**The strain along [11-20] under uniaxial stress that gives W4TeS7 (P3m1) a chosen transverse strain**

At what strain along [11-20] under uniaxial stress does W4TeS7 (P3m1) have a transverse strain of -0.28 %, within 0.06 %? PET-OMAD-S+D3(BJ) runs in UPET are used to find out. The available settings are -3, -1.5, +1.5 and +3 %, and nothing in between can be run.

A first calculation at +3 % returns -0.61 %. Because a crystal that is stretched in one direction usually shrinks across it, a value that is too low calls for a move toward -1.5 %. There the result is 0.30 %. By a linear estimate, the target lies near +1.4 %. The next run uses the nearest setting, +1.5 %, and returns -0.31 %. That is within the tolerance of the target, so the search ends.

Listed here in chronological order are all the runs just described.

```
strain (%)  transverse strain (%)
3                           -0.61
-1.5                         0.30
1.5                         -0.31
```